A worked example: screening crystals of space group C2/m by transverse speed of sound

Which of these 10 crystals of space group C2/m has a transverse speed of sound of 2.74 km/s, to within 0.10 km/s? To find out, we calculate the transverse speed of sound for one candidate at a time, using PBEsol in VASP 6.6.1. Here are the candidates together with their volumes per atom, taken from earlier calculations.

```
candidate   volume per atom (Å³)
KNa2N9                      16.1
Al4GeO8                     10.0
Mg3As2                      21.0
Na2ZnSnO4                   11.5
Zr4CN3                      12.1
ScGa2In3N6                  11.3
K2LaLuTe4                   35.4
CaMg2C3N6                   11.9
Zn3CdF8                     12.5
K2NaN9                      18.0
```

Among crystals of space group C2/m, a larger volume per atom mostly goes together with a lower transverse speed of sound, as earlier results show. This gives us a useful hint for choosing the next candidate.

The first candidate is Al4GeO8. Its transverse speed of sound comes out as 5.02 km/s. To bring the value down, a crystal with a larger volume per atom is needed. Mg3As2, with a volume per atom of 21.0 Å³, gives 2.71 km/s. This matches the target of 2.74 km/s, so this crystal is the one we were looking for. The search took two runs.